Here is a search problem. Which of these 15 sheets that contain tin has an effective electron mass of 0.31 mₑ to within 0.03 mₑ? We answer it with VASP at the rev-vdW-DF2 level, one candidate after another.

The table below lists the band gap of each candidate, known from earlier calculations.

| candidate | form | band gap (eV) |
|---|---|---|
| Sn2BiSb3Te8 | single layer | 0.657 |
| Ge3SnSe4 | 2 layers | 0.904 |
| GeSnSb4Te8 | single layer | 0.550 |
| HfSn2SeS5 | single layer | 0.651 |
| SnO2 | 5 layers | 1.572 |
| GeSnS3 | single layer | 1.818 |
| Ge2Sn2TeSe3 | 2 layers | 0.432 |
| ZrHfSn2S8 | 2 layers | 1.186 |
| ZrSnF6 | 2 layers | 4.127 |
| Sn4SeS3 | 2 layers | 0.703 |
| ZnSnS2 | single layer | 1.700 |
| GeSnS2 | 3 layers | 0.697 |
| SnSb2Te4 | 2 layers | 0.345 |
| NbSn2BiO6 | 2 layers | 1.978 |
| SnSe2 | 2 layers | 0.573 |

For sheets that contain tin, earlier results show the band gap and the effective electron mass mostly rising together, so a larger band gap suggests a larger effective electron mass. That guides our choice.

1. The first candidate is GeSnS2. Its effective electron mass comes out as 0.64 mₑ.
2. That's above the target. Next is SnSb2Te4, whose band gap is smaller at 0.345 eV, and it gives 0.09 mₑ.
3. A straight line through the last two results puts the target at a band gap of about 0.486 eV. Of the remaining candidates, Ge2Sn2TeSe3 comes nearest (0.432 eV), and it gives 0.24 mₑ.
4. Since the result is too low, HfSn2SeS5 comes next. Its band gap of 0.651 eV is larger. The calculation gives 0.54 mₑ.
5. Since the result exceeds the target, the next candidate has a smaller band gap. This is GeSnSb4Te8 (0.550 eV), which gives 0.10 mₑ.
6. Being below the target, the result points to a larger band gap. For SnSe2 (band gap 0.573 eV), the calculation gave 0.31 mₑ.

This crystal meets the target, and we have found it after six runs.